Finding the strain along [100] under uniaxial stress that gives Zr2HfN3 (P2_1/m) the wanted volume per atom

At which strain along [100] under uniaxial stress does Zr2HfN3 (P2_1/m) have a volume per atom of 12.04 Å³? We accept a deviation of 0.01 Å³. The calculations use PBE in VASP. Pick the setting from this list: 0, +0.5, +1 and +1.5 %. Other values cannot be run.

At +0.5 %, the first run gives 12.01 Å³. So far the result is too low. We use a known fact here: stretching a crystal usually gives it more volume. This points to +1.5 %, which gives 12.07 Å³. From the last two runs, a straight line points to about +1.00 %. We use +1 %, the nearest available setting. The result is 12.04 Å³. We are close enough to 12.04 Å³ now, so we stop. In total we made three runs.